# Biaxial strain in the (0001) plane needed for a target in-plane stress in Ni4Pt (R-3m)

The question is which biaxial strain in the (0001) plane brings the in-plane stress of Ni4Pt (R-3m) to 2.87 GPa, within 0.70 GPa. It is answered with EAM in LAMMPS. Values are available at -2, -1, +1 and +2 %. Other settings have no entries.

We start at -2 %. This gives -7.80 GPa. The current value is too low. The next setting is +1 %, because more stretching needs more tensile stress. The result is 3.12 GPa. The target is met within the tolerance. The search ends after two runs.